This section searches 13 crystals of space group Pm-3 for one with a density of 9.713 g/cm³, to within 0.100 g/cm³. Candidates are calculated one at a time with SevenNet-0 in SevenNet 0.13.0. The mean atomic mass of every candidate is already known and is listed in the following table.

| candidate | mean atomic mass (u) |
|---|---|
| V6SnPb | 78.95 |
| Nb6BiSb | 111.02 |
| Nb6CoRh | 89.91 |
| Zr6ZnCo | 83.96 |
| Nb6AlSb | 88.27 |
| Nb6GaPt | 102.78 |
| V6GeSn | 62.12 |
| V6AlSn | 56.42 |
| Zr6ZnPt | 100.98 |
| Nb6GaPb | 104.29 |
| Nb6GaSn | 93.23 |
| Nb6AlGa | 81.77 |
| NiIrMo6 | 103.33 |

Earlier results suggest a useful rule for crystals of space group Pm-3: where the mean atomic mass is higher, the density is mostly higher as well. The search followed this rule in choosing candidates.

Starting with Nb6GaSn, the calculated density is 8.476 g/cm³.

The value falls short of the target, and the search therefore moves to a higher mean atomic mass. For Nb6GaPb, with a mean atomic mass of 104.29 u, the result is 9.383 g/cm³.

A straight line through the last two results puts the target at a mean atomic mass of about 108.31 u. Of the remaining candidates, Nb6BiSb comes nearest, with 111.02 u, and it gives 9.621 g/cm³.

This crystal is therefore the one that was sought, found after three runs.